TaVMoO8 (Cm): search over strain along [001] under uniaxial stress for a target effective electron mass

Target for TaVMoO8 (Cm): an effective electron mass of 1.17 mₑ, within 0.01 mₑ. I change the strain along [001] under uniaxial stress and calculate each setting with r2SCAN in VASP. For this, I am restricted to runs at -2, -1, 0, +1 and +2 %.

Starting at 0 %, I get 1.24 mₑ. Too high. With a single point I cannot tell the direction, so I tried −2 % as well and got 1.17 mₑ. That matches 1.17 mₑ within tolerance. Done.